### Finding the biaxial strain in the (001) plane that gives Ti2SiTe6 (C2/m) a target mean nearest-neighbour distance

For Ti2SiTe6 (C2/m), I want the biaxial strain in the (001) plane that puts the mean nearest-neighbour distance at 2.7302 Å, within 0.0020 Å. The runs use PBE+D3(BJ) in VASP. Only the settings -2, -1, 0, +1 and +2 % can be calculated here.

The first run, at 0 %, gives 2.7211 Å. So far the result is too low, and stretching a crystal usually moves its atoms apart. I therefore tried +1 % next and got 2.7297 Å. With this, the search is done. The result is within the tolerance, and it took two runs.